We want to find the biaxial strain in the (001) plane at which MgO (Pm-3n) has a volume per atom of 14.830 Å³, give or take 0.030 Å³. To find it, we run rigid-ion Morse in LAMMPS. The set of possible runs is limited to -3, -2, -1 and 0 %.

So first we try 0 %. That gives 15.005 Å³. The current value is too high. It is known that stretching a crystal usually gives it more volume. Following that, the next setting is -1 %, with a result of 14.817 Å³. Since this is within the tolerance of the target value, there is no need for another run. If we interpolate between the runs, exactly 14.830 Å³ would come at about -0.93 %.